Search over biaxial strain in the (11-20) plane for Al2GaInN4 (P3m1). Goal: minimum direct gap 1.781 eV ± 0.020 eV. Each run uses GLLB-SC in GPAW. The calculations use structures relaxed earlier with PBEsol. The available settings are limited to -1, 0, +1 and +2 %.

The search begins at 0 %, with a result of 1.923 eV.
This is above the target. To find which way to go, a second run follows at +1 %. It gives 1.777 eV.
The target was 1.781 eV. This result is within tolerance, and the search stops here.